Target: a density of 10.74 g/cm³ for WSe2 (rutile), within 0.08 g/cm³. Calculations with PBEsol in the unnamed plane-wave code search over pressure. The search is limited to runs at 0, 0.9, 2.1, 4.5, 15, 22.5 and 30 GPa.

Run one: 22.5 GPa, with 10.35 g/cm³.

So far the result is too low, and pressure raises the density. The search therefore moves to 30 GPa: 10.69 g/cm³. This is within tolerance of the target, 10.74 g/cm³, and the search ends after two runs.